This search runs through 14 crystals that contain lithium one at a time, calculating the mean nearest-neighbour distance with r2SCAN in GPAW 26.7.0, until one gives 3.13 Å within 0.03 Å.

Known beforehand for all candidates is the mean atomic mass, given here:

| candidate | structure | mean atomic mass (u) |
|---|---|---|
| LiZnAs | half-Heusler | 49.1 |
| LiNi2Si | Heusler | 38.1 |
| LiGaGe | half-Heusler | 49.8 |
| NaLiGa2Te4 | I-4 | 85.0 |
| LiScS2 | P3m1 | 29.0 |
| Li2Pt | P6/mmm | 69.7 |
| LiLaCdP2 | Pmmm | 64.0 |
| Li2PtC2 | P-3m1 | 46.6 |
| LiGa2Ir | Heusler | 84.7 |
| Li2CdGe | P-6m2 | 49.7 |
| SrLi3AlTe4 | P-43m | 71.8 |
| LiMg2Tl | Heusler | 65.0 |
| CsLi2Sb | Heusler | 67.1 |
| LiBi | CsCl type | 108.0 |

The choice of the next candidate follows a trend from earlier results for crystals that contain lithium: where the mean atomic mass is higher, the mean nearest-neighbour distance is mostly larger as well.

The first candidate is LiMg2Tl. Its mean nearest-neighbour distance comes out as 2.99 Å. This is too low, so the next candidate has a higher mean atomic mass: SrLi3AlTe4, with 71.8 u. It gives 2.78 Å. The result for SrLi3AlTe4 runs against the expected trend. The mean atomic mass does not fully determine the outcome. Further candidates follow. Since the value is below the target, the search moves to a higher mean atomic mass. NaLiGa2Te4, at 85.0 u, yields 2.70 Å. NaLiGa2Te4 moved the value away from the target. The mean atomic mass is therefore not the only factor, and the search continues. Since the value is below the target, the search moves to a higher mean atomic mass. LiBi, at 108.0 u, yields 3.13 Å. The crystal meets the criterion, so no further candidate is needed. Total: four runs.